Which share of Cl replaced by Br gives Cs2SnI3Cl3 (Fmm2) the maximum zone-centre vibration frequency we want?

Using PBE in the unnamed code, we search for the share of Cl replaced by Br at which the maximum zone-centre vibration frequency of Cs2SnI3Cl3 (Fmm2) equals 257.7 cm⁻¹ within 0.7 cm⁻¹. Keep in mind that runs exist for 0, 33.3, 66.7 and 100 % only.

The first run, at 66.7 %, gives 251.7 cm⁻¹. We are below the target. To find out which direction helps, we run at 33.3 % as well, which gives 255.5 cm⁻¹. Drawing a straight line through the last two results, we expect the target at about 14 %. We run at the closest available setting, 0 %, and get 258.9 cm⁻¹. So 0 % and 33.3 % bracket the target of 257.7 cm⁻¹, yet neither result is close enough. The nearer one is 0 %, giving 258.9 cm⁻¹. If we draw a straight line between the two results, it reaches the target at roughly 12 %.